Which of these 13 crystals that contain tellurium has a maximum zone-centre phonon frequency without LO shift of 402 cm⁻¹, within 10 cm⁻¹? We'll check them one by one, using PBE in GPAW.

The table lists the mean atomic mass for each candidate. We have those numbers already.

```
candidate   structure  mean atomic mass (u)
ScCuTeO          Pmm2                    63
HgPbTeSe         Pmm2                   154
CdHg2Te2S        P3m1                   133
Zn3Te2Se       P6_3mc                    88
In2TeC            R3m                    92
HgZnTe2         P-4m2                   130
PdTe2       CdI2 type                   121
Mg4Te3S         P-4m2                    64
InCuTe2          P3m1                   108
Ge2TeS             Pm                    76
BeCd2Te2Se       P3m1                    95
Pb2TeSe          R-3m                   155
MgZn2HgTe4      P-4m2                   108
```

In crystals that contain tellurium, earlier results link the two the other way round. A higher mean atomic mass mostly means a lower maximum zone-centre phonon frequency without LO shift. We let that steer the choice.

We start with Pb2TeSe. Its maximum zone-centre phonon frequency without LO shift comes out at 118 cm⁻¹.

That's below the target. We go for a lower mean atomic mass: Zn3Te2Se, with 88 u. Result: 220 cm⁻¹.

The value is too low, so we move to a lower mean atomic mass. We take ScCuTeO (63 u) and get 396 cm⁻¹.

So this is the crystal we were looking for.